I looked for the pressure at which ZrN (rock salt) has a mean nearest-neighbour distance of 2.270 Å, within 0.002 Å. The runs used r2SCAN in the unnamed plane-wave code. Keep in mind that the settings are limited to 0, 4, 8 and 16 GPa.

I started at 16 GPa. That gave 2.252 Å.

We are too low at this point. It is known that pressure usually brings the atoms closer together. That points to 4 GPa, which gives 2.282 Å.

A straight line through the two latest results hits the target near 8.8 GPa. The nearest setting is 8 GPa, and there the result was 2.271 Å.

This lies within the tolerance of the target. The search took three runs.